Finding the biaxial strain in the (001) plane that gives ZrHfTi2O8 (Pmmm) the wanted band gap

The question here is what biaxial strain in the (001) plane brings the band gap of ZrHfTi2O8 (Pmmm) to 1.82 eV, to within 0.01 eV. Calculations with PBE in CP2K 2026.2 answer it. For this check, the available settings are -2, -1, 0, +1 and +2 %, so the answer has to come from one of those.

Starting point 0 %, result 1.79 eV. Below target. To see which way to go, the next run is at +2 %, with 1.72 eV. A linear estimate gives about -0.9 %. The closest available setting is -1 %, with 1.82 eV. That meets the target of 1.82 eV within the tolerance. The search is finished.

For reference, these are all the runs from this search, in the order they were carried out.

```
strain (%)  band gap (eV)
0                    1.79
2                    1.72
-1                   1.82
```